# Search among crystals that contain lithium for a set Fermi velocity

Task: find which of 10 crystals that contain lithium has a Fermi velocity of 6.86 ×10⁵ m/s, within 0.20 ×10⁵ m/s. The Fermi velocity is calculated for one candidate at a time, with SCAN in VASP 6.6.1.

For every candidate, the mean atomic mass is known in advance. It is given below.

| candidate | mean atomic mass (u) |
|---|---|
| LiCo2Ge (Heusler) | 49.4 |
| Li2InAg (F-43m) | 59.1 |
| LiNi2Sn (Heusler) | 60.8 |
| LiAl2Ni (Heusler) | 29.9 |
| Li3As (Cu3Au type) | 23.9 |
| CaLiMg2 (P4/mmm) | 23.9 |
| LiSi (Immm) | 17.5 |
| LiAg2Sn (Heusler) | 85.3 |
| LiGa2Pt (Heusler) | 85.4 |
| Li2AuSn (F-43m) | 82.4 |

Guide for the choice: among crystals that contain lithium, a higher mean atomic mass has mostly come with a higher Fermi velocity in earlier results. Start: LiAg2Sn, with a Fermi velocity of 12.34 ×10⁵ m/s. The result is above target. We move to a lower mean atomic mass and pick LiAl2Ni (29.9 u). Result: 9.78 ×10⁵ m/s. Too high, so we look for a lower mean atomic mass. LiSi has 17.5 u. It gives 6.79 ×10⁵ m/s. This crystal fits the target 6.86 ×10⁵ m/s. The search ends here, after three runs.